Calculations with PET-OMat-S in UPET were run to find the pressure that brings the lattice parameter c of TiNi2WSi4 (P2/m) to 6.8087 Å, within 0.0040 Å. Only the following settings are available for the runs: 0, 2, 4 and 8 GPa.

At 0 GPa, the first run gives 6.8924 Å. It is known that pressure usually shortens the lattice parameters. As the current value is too high, the next setting is 2 GPa, and it gives 6.8690 Å.

According to a straight line through the last two runs, about 7.2 GPa should meet the target. The run at 8 GPa, the closest setting, gives 6.8062 Å. That is close enough to 6.8087 Å, so the search stops after three runs.